# Finding the biaxial strain in the (0001) plane that gives TiSiC2 (R3m) a chosen mean nearest-neighbour distance

For TiSiC2 (R3m), the mean nearest-neighbour distance depends on the biaxial strain in the (0001) plane. The search seeks a mean nearest-neighbour distance of 1.946 Å, within 0.001 Å. The calculations use VASP with PBE. Calculations are available only at -0.75, 0, +0.75 and +1.5 %.

The first run is made at 0 %. The result is 1.940 Å. The last result was too low. In general, stretching a crystal usually moves its atoms apart. This led to +0.75 % as the next setting, with a result of 1.944 Å. The last step went the right way but not far enough. The next run is at +1.5 %, further on. It gives 1.949 Å. Between the neighbouring settings +0.75 % and +1.5 %, the result crosses the target of 1.946 Å. Both results remain outside the tolerance. Of the two, +0.75 % comes closest, with 1.944 Å. By a straight line, the target would be reached at about +1.05 %.